Which of 8 crystals that contain vanadium has a Sommerfeld coefficient of 1.15 mJ/(K²·mol of atoms), within 0.09 mJ/(K²·mol of atoms)? Candidates were calculated one after another with PBEsol+DMFT in w2dynamics. Structural relaxation had been carried out beforehand with r2SCAN. DMFT describes the paramagnet at 600 K.

As a starting point, the following table gives the quasiparticle mass enhancement of each candidate from earlier calculations.

```
candidate  structure  mass enhancement
VC         rock salt             1.184
V2W3N5         P-6m2             1.144
VO             P-62m             2.500
VS         NiAs type             1.525
TiV3S8          Immm             1.406
V3Rh5           Amm2             1.380
VSb3N5            Cm             1.020
VGa             Cmcm             1.368
```

Guided by earlier results for crystals that contain vanadium, candidates were chosen on the basis that a larger quasiparticle mass enhancement mostly goes with a larger Sommerfeld coefficient among them. We began with VGa, whose Sommerfeld coefficient comes out as 1.86 mJ/(K²·mol of atoms). With the value above the target, we turned to VC, whose quasiparticle mass enhancement is smaller at 1.184, giving 1.55 mJ/(K²·mol of atoms). Next, V2W3N5 was chosen for its smaller quasiparticle mass enhancement of 1.144, since the previous value was too high. It yields 1.26 mJ/(K²·mol of atoms). Being too high, the value calls for a smaller quasiparticle mass enhancement. For VSb3N5, with 1.020, the result is 0.62 mJ/(K²·mol of atoms). With the results in hand and the search rule applied, the wanted crystal is expected to have a quasiparticle mass enhancement between 1.020 and 1.144. Among the candidates not yet tried, none lies in that range, and the search therefore ends here. The closest value was found for V2W3N5, namely 1.26 mJ/(K²·mol of atoms).